This section determines the share of O replaced by S that brings the refractive index of CsAlO2 (Fd-3m) to 1.80, to within 0.01, using PBE as implemented in VASP 6.6.1. Calculations are available only at the settings 0, 25, 50, 75 and 100 %.

At 50 %, the first calculation yields 1.88.

The value is above the target, and one result alone does not indicate the direction to go. A second run at 75 % gives 1.93.

From the last two runs, a linear estimate puts the target at roughly 10 %. At 0 %, the nearest setting available, the result is 1.80.

The result falls within the tolerance, which ends the search after three runs.